### Locating the shear strain between [100] and [010] at which Al4Ga2Sb3As3 (Cm) reaches a target minimum direct gap

Using Quantum ESPRESSO 7.5 with PBEsol, we locate the shear strain between [100] and [010] at which Al4Ga2Sb3As3 (Cm) reaches a minimum direct gap of 0.332 eV to within 0.007 eV. The available settings are limited to 0, +2.25, +4.5 and +6.75 %.

The first run, at 0 %, gives 0.354 eV. Since the first run starts from the edge of the range and gives too high a value, the search can only move one way. The run with +2.25 % follows and gives 0.331 eV. The result meets the target of 0.332 eV within the tolerance, so the search stops after two runs.